# Selecting from crystals of space group Pm that contain phosphorus by formation energy

This workflow searches 9 crystals of space group Pm that contain phosphorus for one whose formation energy equals -0.343 eV/atom to within 0.020 eV/atom, calculating candidates one after another with PBE in SIESTA.

Earlier calculations already provide the volume per atom for every candidate, and these values are collected in the following table.

| candidate | volume per atom (Å³) |
|---|---|
| Si5GeP8 | 20.829 |
| Al4SbAs2P | 24.732 |
| TaNbP2O10 | 13.407 |
| Al4AsP2N | 18.623 |
| AlIn3As2P2 | 26.586 |
| Al5Ga2InAs6P2 | 23.910 |
| AlGaIn2As3P | 26.130 |
| Al2Ga6Sb2AsP5 | 23.818 |
| In8Sb3P5 | 30.326 |

For crystals of space group Pm that contain phosphorus, a larger volume per atom has mostly been found together with a higher formation energy in earlier results. The search uses this to decide which candidate to calculate next. For Al5Ga2InAs6P2, the first crystal calculated, the formation energy is -0.454 eV/atom. The result falls short of the target, so the search moves to Al4SbAs2P, whose volume per atom of 24.732 Å³ is larger. It gives -0.416 eV/atom. Since the result lies below the target, a crystal with a larger volume per atom is taken next: AlGaIn2As3P, at 26.130 Å³, which gives -0.339 eV/atom. The result matches the target of -0.343 eV/atom within the tolerance, so the search stops with this crystal.